Which crystal has a density of 5.0 g/cm³, within 0.1 g/cm³? There are 12 crystals that contain selenium to choose from. We calculate the density for one at a time, with rVV10 in the unnamed code.

For every candidate we already know the mean atomic mass. The table gives it.

| candidate | mean atomic mass (u) |
|---|---|
| ZrTiSe5S (Pm) | 70.8 |
| Zr3Se5S (R3) | 77.8 |
| PtSn3Se8 (P-3m1) | 98.6 |
| NbMo3Te6Se2 (Imm2) | 108.7 |
| ReSnSeS3 (P3m1) | 80.0 |
| Re2W2Se7S (Pm) | 110.4 |
| HgPbSe2 (P-6m2) | 141.4 |
| NbWTeSe3 (P3m1) | 106.9 |
| BiSe2 (C2/m) | 122.3 |
| Cu2Ge2TeSe2S (Pm) | 73.7 |
| TiSeS (P6_3mc) | 53.0 |
| CdSnSe2 (P-6m2) | 97.3 |

Among crystals that contain selenium, a higher mean atomic mass mostly goes with a higher density. This is known from earlier results, and it guides our choice.

The first candidate is NbMo3Te6Se2. Its density comes out as 7.0 g/cm³.

The value is above the target. The next candidate should have a lower mean atomic mass. We take ZrTiSe5S, whose mean atomic mass is 70.8 u. The result is 5.1 g/cm³.

This crystal meets the target of 5.0 g/cm³. We stop after two runs.